### Searching crystals that contain carbon for the desired Debye temperature

This section follows a search through 10 crystals that contain carbon for a Debye temperature of 467.2 K, with a tolerance of 10.0 K, where each candidate was calculated in turn with SevenNet-l3i5 in SevenNet 0.13.0. The table below lists the volume per atom of each candidate, as known from earlier calculations.

| candidate | structure | volume per atom (Å³) |
|---|---|---|
| TiNb2CN2 | P-6m2 | 11.161 |
| SiC | zinc blende | 10.504 |
| BaCNClO | P2_1/m | 20.268 |
| Sr2Sc2As2C | P-6m2 | 24.971 |
| In2CO | P-6m2 | 15.753 |
| Si16GeC3 | P1 | 17.131 |
| Zr2Hf2C3N | R-3m | 12.706 |
| Si2GeC | P-4m2 | 15.488 |
| Hf2TiNb2C5 | R3m | 11.614 |
| Si3GeC2 | Imm2 | 13.653 |

Earlier results for crystals that contain carbon show that those with a larger volume per atom mostly have a lower Debye temperature, and this guided the choice of candidates. For In2CO, the first candidate, the calculated Debye temperature is 337.0 K. Being too low, the result leads to Zr2Hf2C3N, a candidate with a smaller volume per atom of 12.706 Å³. Its calculation gives 537.8 K. The two most recent results, joined by a straight line, point to a volume per atom near 13.777 Å³, and Si3GeC2, with 13.653 Å³ the closest of those left, gives 611.1 K. That Si3GeC2 moves the result away from the target shows that the volume per atom is not the only factor at work, and the search carries on. To bring the value down, the search moves to a larger volume per atom and takes Si2GeC (15.488 Å³), which gives 464.2 K. This is the crystal that was sought, and the search ends here.